PBEsol calculations in the unnamed code, one candidate at a time, are used to find which of 10 crystals that contain iodine has a Debye temperature of 123 K to within 9 K.

The table lists the mean nearest-neighbour distance of each candidate, taken from earlier calculations.

| candidate | mean nearest-neighbour distance (Å) |
|---|---|
| CsAg2I3 (Cmcm) | 2.98 |
| TlAg2I3 (Cmcm) | 2.93 |
| Th2AsIO2 (P4mm) | 2.62 |
| FeSbI (Pmn2_1) | 2.52 |
| PdPtI4 (Pc) | 2.60 |
| AlGaI6O18 (P3) | 1.84 |
| Ta2I (C2/m) | 2.73 |
| K3I2Cl (P-3m1) | 3.34 |
| MgHf4ZnI2N6 (I4/mmm) | 2.28 |
| Cs3KI2Cl2 (I4/mmm) | 3.48 |

In earlier results for crystals that contain iodine, mean nearest-neighbour distance and Debye temperature mostly move in opposite directions: a larger mean nearest-neighbour distance goes with a lower Debye temperature. The next candidate is chosen on that basis.

Run 1, MgHf4ZnI2N6: 350 K. To bring the value down, K3I2Cl is chosen for its larger mean nearest-neighbour distance (3.34 Å). Result: 153 K. Above target. Next is Cs3KI2Cl2, with a larger mean nearest-neighbour distance of 3.48 Å: 117 K. This crystal meets the target within the tolerance. The search stops here.